Consider DyY (WC type). Calculations with LDA in VASP are used to find the strain along [0001] under uniaxial stress at which its density equals 7.144 g/cm³, to within 0.005 g/cm³. Only the settings 0, +0.8, +1.6 and +2.4 % are open to calculation, so the search proceeds over this list alone.

We begin at 0 % and obtain 7.242 g/cm³. So far the value is too high. Since stretching a crystal usually lowers its density, the next setting should lie on the side that corrects this, and we therefore try +0.8 %, which gives 7.209 g/cm³.

A linear estimate from the last two points puts the target at roughly +2.38 %, so the next run is at +2.4 %, the nearest setting we can use. It yields 7.146 g/cm³. Since this is close enough to the target of 7.144 g/cm³, no further runs are needed.